The question here is at which biaxial strain in the (001) plane the density of Cu2SnS3 (Cc) reaches 4.92 g/cm³, within 0.01 g/cm³, and we answer it with PBEsol calculations in VASP 6.6.1. Keep in mind, though, that runs are possible at -2, -1, 0, +1 and +2 % and nowhere in between.

The first run is at +1 %, and it comes out at 4.78 g/cm³. The value so far is too low, and since stretching a crystal usually lowers its density, the next setting to try is 0 %, which gives 4.84 g/cm³. The linear estimate from the last two runs is about −1.3 %. We take −1 %, as close as we can get, which gives 4.90 g/cm³. That moved the right way but not far enough, so we go further, to −2 %, and get 4.95 g/cm³. The target of 4.92 g/cm³ lies between the results for the neighbouring settings −2 % and −1 %, and since there is nothing available between them and neither result is within the tolerance, no setting meets the target. The closest is −1 %, with 4.90 g/cm³. A straight line between the two would hit the target at about −1.4 %.

The following table lists each of these runs, from the first one to the last.

| strain (%) | density (g/cm³) |
|---|---|
| 1 | 4.78 |
| 0 | 4.84 |
| −1 | 4.90 |
| −2 | 4.95 |